The lattice parameter a of Al4In2BiAs4P (P3m1) as a function of the pressure

At what pressure does the lattice parameter a of Al4In2BiAs4P (P3m1) come to 4.09 Å, within a tolerance of 0.01 Å? This is settled by calculations at the SevenNet-l3i5 level in SevenNet 0.13.0. Calculations are, however, available only at 0, 1.5, 3, 4.5 and 6 GPa, so the answer must be drawn from these settings alone.

A first calculation at 0 GPa produces 4.16 Å.

Because pressure usually shortens the lattice parameters, a value that is too high indicates which side of the range to explore. The next run, at 3 GPa, yields 4.09 Å. This agrees with the target of 4.09 Å to within the tolerance, and the search ends after two runs.